The question here is at which biaxial strain in the (10-10) plane the minimum direct gap of K4ZnBiAs (R3m) reaches 1.021 eV, within 0.004 eV. We answer it with HSE06@PBE calculations in GPAW 26.7.0. The atomic positions and cell shapes were relaxed in advance, using PBE. The available settings are limited to -1, -0.5, 0, +0.5 and +1 %.

Our first try is at 0 %, which gives 0.992 eV. That is too low, and a single run doesn't tell us which way to go, so a second run is made at -1 %. It gives 1.020 eV. This lies within the tolerance around the target of 1.021 eV, and the search stops after two runs.